### Search for the pressure that gives Ti (P6/mmm) the wanted maximum zone-centre phonon frequency without LO shift

The aim is to find the pressure at which Ti (P6/mmm) has a maximum zone-centre phonon frequency without LO shift of 243 cm⁻¹ (within 1 cm⁻¹), using PBEsol calculations carried out with VASP. Only the settings 0, 3, 6 and 12 GPa were accessible in the calculations.

The search begins at 3 GPa, where the result is 230 cm⁻¹. One value that is too low does not indicate how the setting should change, so 6 GPa is tried next and gives 234 cm⁻¹.

From a straight line through the two most recent results, the target should be met at roughly 12.8 GPa. At 12 GPa, the nearest available setting, the result is 243 cm⁻¹. Since this is within the tolerance, no further runs are needed, and the search is complete after three runs.